For CdGeBr2O2 (Pmm2), the pressure required for a lattice parameter a of 3.36 Å within 0.01 Å is located by successive PBE+D3(BJ) runs in VASP. Calculations are available only at the following settings: 0, 1.5, 3 and 6 GPa.

An initial run at 0 GPa gives 3.43 Å. The current value is too high. Since pressure usually shortens the lattice parameters, the next run uses 1.5 GPa and gives 3.41 Å. A straight line through the last two runs reaches the target at about 5.3 GPa. The nearest available setting, 6 GPa, gives 3.36 Å. This lies within the tolerance, and the search ends.